Calculations with PET-MAD-S 1.6 in UPET 0.3.1 were run to find the share of In replaced by Al that brought the lattice parameter c of GaIn2Sb2P (I-4m2) to 17.997 Å within 0.040 Å. Runs were possible only at 0, 25, 50, 75 and 100 %.

The starting point was 100 %. The result was 17.825 Å. Since the first run was already at the limit of the range and gave too low a value, the remaining settings all lay in one direction. 75 % was selected next. Result: 18.013 Å.

The result met the target of 17.997 Å within the tolerance, so no further runs were made. An interpolation between the runs put exactly 17.997 Å at approximately 77.1 %.